### Screening crystals of space group P4/nmm that contain oxygen by maximum zone-centre phonon frequency without LO shift

Which of 11 crystals of space group P4/nmm that contain oxygen has a maximum zone-centre phonon frequency without LO shift of 965.30 cm⁻¹, within 20.00 cm⁻¹? I calculated the maximum zone-centre phonon frequency without LO shift for one candidate at a time, using MACE-MPA-0 in MACE. Earlier calculations already give the bulk modulus of every candidate. They are listed below.

| candidate | bulk modulus (GPa) |
|---|---|
| KLaZrO4 | 88.5 |
| KLaGeO4 | 99.5 |
| Zn3SiO5 | 147.5 |
| CeAsO | 88.0 |
| LiNdSO | 76.6 |
| KLaHfO4 | 77.6 |
| LiGdSO | 73.0 |
| NaLaSO | 60.3 |
| WO3 | 173.6 |
| KCeTiO4 | 84.3 |
| CuSnO2 | 57.6 |

Earlier results for crystals of space group P4/nmm that contain oxygen point to a rule that holds for most of them: a higher bulk modulus goes with a higher maximum zone-centre phonon frequency without LO shift. The candidates were picked on that basis. First candidate: KCeTiO4, giving 831.76 cm⁻¹. That is too low, so the next candidate has a higher bulk modulus: KLaGeO4, at 99.5 GPa. It gives 743.23 cm⁻¹. Contrary to expectation from bulk modulus, the result for KLaGeO4 lies further from the target. The search continues with another candidate. Since the value is too low, the next choice is Zn3SiO5, whose bulk modulus is higher at 147.5 GPa. The result is 945.53 cm⁻¹. This is the crystal I was looking for, so the search ends here.